Which of the 9 crystals with the zinc-blende structure reaches an elastic constant C12 of 40.6 GPa, within 3.0 GPa? To answer this, PET-OMat-S calculations in UPET are run for one candidate at a time. Earlier calculations give the volume per atom of each candidate, as listed below.

<table>
<tr><th>candidate</th><th>volume per atom (Å³)</th></tr>
<tr><td>ZnO</td><td>12.4</td></tr>
<tr><td>HgS</td><td>27.0</td></tr>
<tr><td>ZnSe</td><td>23.6</td></tr>
<tr><td>GePb</td><td>33.5</td></tr>
<tr><td>ZnS</td><td>20.2</td></tr>
<tr><td>ZnTe</td><td>29.5</td></tr>
<tr><td>CuF</td><td>14.3</td></tr>
<tr><td>HfC</td><td>16.0</td></tr>
<tr><td>GaP</td><td>20.9</td></tr>
</table>

In earlier results for crystals with the zinc-blende structure, the elastic constant C12 is mostly lower where the volume per atom is larger. This is used to choose the next candidate.

First in line is ZnSe, whose elastic constant C12 is 44.0 GPa. The value lies above the target, so the search turns to a larger volume per atom and takes HgS, at 27.0 Å³. This gives 40.7 GPa. Here the search stops, since this crystal meets the target within the tolerance.